# Finding a chosen volume per atom in one of the crystals that contain selenium

Search over 14 crystals that contain selenium. Target volume per atom: 14.7 Å³ within 0.6 Å³. Each candidate is a separate PBE+U calculation in VASP 6.6.1.

Candidates and their known mean atomic mass:

| candidate | structure | mean atomic mass (u) |
|---|---|---|
| Na2CoSe2O8 | C2/c | 30.07 |
| GaCuSeS | Cc | 61.08 |
| Eu2GeSe4 | P2_1 | 98.92 |
| Gd3In2Cu5Se8 | Cm | 91.72 |
| PbSe | zinc blende | 143.09 |
| RbMnSe2O6 | P6_3mc | 39.43 |
| FeSeO3F | P2_1/c | 33.64 |
| K2MnSe2O6 | R-3m | 35.19 |
| Cr2SeO5 | C2/m | 32.87 |
| EuMnSe2 | Pnma | 91.21 |
| EuY2Se4 | Pnma | 92.24 |
| Co2SeO4F2 | C2/c | 33.20 |
| VSe2O6 | P2_1/c | 33.88 |
| SrGd2ZnSe5 | I4/mcm | 95.82 |

For crystals that contain selenium, earlier results link mean atomic mass and volume per atom. A higher mean atomic mass mostly means a larger volume per atom. The next candidate is chosen on that basis.

The first candidate is K2MnSe2O6. Its volume per atom comes out as 16.3 Å³.

The result is above the target. Cr2SeO5 has a lower mean atomic mass (32.87 u) and is tried next. It gives 14.7 Å³.

This is the crystal the search was for. The search ends.